## Selecting one of the germanium-doped crystals that contain platinum by its change in volume per atom

Among 9 germanium-doped crystals that contain platinum, we look for one with a change in volume per atom of 0.370 % within 0.030 %. The change in volume per atom is calculated for one candidate at a time with r2SCAN in VASP.

We list the distance to the site's neighbours of the candidates in the table below. The values are taken from earlier calculations.

| candidate | crystal structure | defect | mean distance to neighbours (Å) |
|---|---|---|---|
| CoPtO2 | R-3m | Ge-doped, cell of 28 atoms | 1.8982 |
| NiPt4Mo2Si5 | Pm | Ge-doped, cell of 24 atoms | 2.6196 |
| ZrTiPt2Si2 | Pmn2_1 | Ge-doped, cell of 24 atoms | 2.6604 |
| Al3Pt2 | P-3m1 | Ge-doped, cell of 30 atoms | 2.8205 |
| PtS | P4_2/mmc | Ge-doped, cell of 32 atoms | 2.3840 |
| PdPtSi | I-4m2 | Ge-doped, cell of 24 atoms | 2.5147 |
| LaPt3Si | P4mm | Ge-doped, cell of 30 atoms | 2.4520 |
| InPt7 | Fm-3m | Ge-doped, cell of 32 atoms | 2.7816 |
| Al3NiPtRh | P4mm | Ge-doped, cell of 24 atoms | 2.7957 |

Earlier results are available for germanium-doped crystals that contain platinum. They show that the change in volume per atom mostly falls as the distance to the site's neighbours rises, so a larger distance to the site's neighbours points to a smaller change in volume per atom. This guides the selection. The search starts with Ge-doped ZrTiPt2Si2, which gives 0.678 %. Too high a result calls for a larger distance to the site's neighbours. The candidate Ge-doped Al3NiPtRh, at 2.7957 Å, gives 0.498 %. The result is above the target. A larger distance to the site's neighbours is chosen next: Ge-doped Al3Pt2, with 2.8205 Å, which gives 0.203 %. By the search rule and the results so far, the wanted crystal should have a distance to the site's neighbours from 2.7957 Å to 2.8205 Å. Among the untried candidates, none has a distance to the site's neighbours in this range. The search therefore ends here. The closest result is 0.498 %, obtained for Ge-doped Al3NiPtRh.